Exercise: setting the pressure of AlN (wurtzite) by changing the biaxial strain in the plane normal to [001]

The goal is to find the biaxial strain in the plane normal to [001] that brings the pressure of AlN (wurtzite) to -8.22 GPa, with a tolerance of 0.80 GPa. Each run is a PBE calculation in the unnamed code. You can only run the calculation at the following settings: -2.24, +0.66, +2.26 and +3.07 %.

The calculation at +2.26 % comes out at -6.11 GPa. The current value is too high. We know that stretching a crystal lowers the pressure in it. That points to +3.07 % as the next setting, and it gives -8.00 GPa. This is within the tolerance, so the search ends here.